10 crystals of three elements. Looking for a minimum direct gap of 0.656 eV (within 0.100 eV). One calculation per candidate, GLLB-SC in GPAW. Structures were relaxed beforehand with a different method, PBEsol. Each candidate's mean atomic mass is already available. Here it is.

| candidate | mean atomic mass (u) |
|---|---|
| Zn3CdO4 (P-43m) | 47 |
| ZrTiO4 (P2/c) | 34 |
| AlBAs2 (P-4m2) | 47 |
| SiGe3O8 (Immm) | 31 |
| Ge2Bi2Te5 (Cm) | 133 |
| Hf3Si3N8 (C2) | 52 |
| Cu2GeS3 (Cc) | 49 |
| GaBP2 (P3m1) | 36 |
| Cs2ZrI6 (Fm-3m) | 124 |
| GaInN2 (C2/m) | 53 |

Earlier results on crystals of three elements: as the mean atomic mass rises, the minimum direct gap mostly falls. A higher mean atomic mass usually means a smaller minimum direct gap. This guides which candidate to try.

Started with AlBAs2. Got 1.145 eV. Too high. Next comes GaInN2, whose mean atomic mass is higher at 53 u. Its result is 1.366 eV. Wrong direction with GaInN2, despite its mean atomic mass. Keep searching. Over target, so higher mean atomic mass next. Candidate Cs2ZrI6, mean atomic mass 124 u. Result: 3.099 eV. Cs2ZrI6 breaks the trend. Cannot rely on mean atomic mass alone. Search goes on. Over target, so higher mean atomic mass next. Candidate Ge2Bi2Te5, mean atomic mass 133 u. Result: 0.707 eV. This is the one. We stop here.